The question is which biaxial strain in the (0001) plane gives La2O3 (P-3m1) a volume per atom of 16.532 Å³, with a tolerance of 0.010 Å³. PBE calculations in VASP 6.6.1 settle it. Runs are restricted to -0.5, 0, +0.5 and +1 %, and the search is confined to these settings.

The first run, at 0 %, gives 16.603 Å³.

It is known that stretching a crystal usually gives it more volume. Because the current value is too high, the next run used −0.5 % and obtained 16.536 Å³.

Since the result is within the tolerance, the search ends.